Among 10 crystals of three elements, we look for one with a density of 9.213 g/cm³ ± 0.200 g/cm³. Candidates are calculated one by one with LDA in SIESTA.

Each candidate's mean atomic mass, known in advance, is given below.

| candidate | structure | mean atomic mass (u) |
|---|---|---|
| BiClO | P4/nmm | 86.8 |
| CoNiSi2 | P2_1 | 43.4 |
| Sc3InN4 | R-3m | 38.2 |
| Al2AsP | R3m | 40.0 |
| TaNbO5 | C2/m | 50.6 |
| CoPtSi2 | Pmc2_1 | 77.5 |
| Si2GeC | R3m | 35.2 |
| CdTiO3 | Pmc2_1 | 41.7 |
| Sc2GaN3 | Immm | 33.6 |
| ScAuSn | half-Heusler | 120.2 |

Guide: among crystals of three elements, earlier results link a higher mean atomic mass with a higher density in most cases.

The search starts with Si2GeC, which gives 3.989 g/cm³.

Since the value is too low, the next candidate has a higher mean atomic mass: ScAuSn, with 120.2 u. Result: 9.279 g/cm³.

With this result the target 9.213 g/cm³ is met, and this crystal is the answer.